This search asks which biaxial strain in the (001) plane gives Gd2SiGe (Amm2) a density of 7.35 g/cm³, within 0.02 g/cm³. The calculations are done with PET-OMat-S in UPET. Runs can be done at -1.6, -0.8, 0, +0.8 and +1.6 %, but not at any setting in between or beyond.

We start at 0 % and get 7.44 g/cm³.
Physics helps here: stretching a crystal usually lowers its density. As the current value is too high, we move to +1.6 %. The result is 7.25 g/cm³.
A straight line through the last two runs reaches the target at about +0.76 %. The nearest available setting is +0.8 %, which gives 7.35 g/cm³.
This result is close enough, so no further runs are needed.

The following table gathers the runs above, listed in the sequence in which they were performed.

| strain (%) | density (g/cm³) |
|---|---|
| 0 | 7.44 |
| 1.6 | 7.25 |
| 0.8 | 7.35 |